Finding the number of layers that gives WSe2 (P6_3/mmc) the wanted band gap

At which number of layers does the band gap of WSe2 (P6_3/mmc) come to 1.814 eV, within 0.030 eV? Calculations with HSE06 in VASP 6.6.1 answer this. Before these calculations, the structures had been relaxed with another method, PBE+D3(BJ). The settings that can be run are 1, 2, 3 and 4 layers, and nothing in between.

At 1 layer, the first run gives 2.215 eV. Since the starting setting was an extreme one and its result came out too high, the search can only move in one direction. Trying 2 layers gives 1.802 eV. That is close enough to 1.814 eV to lie within the tolerance, so the search stops after two runs.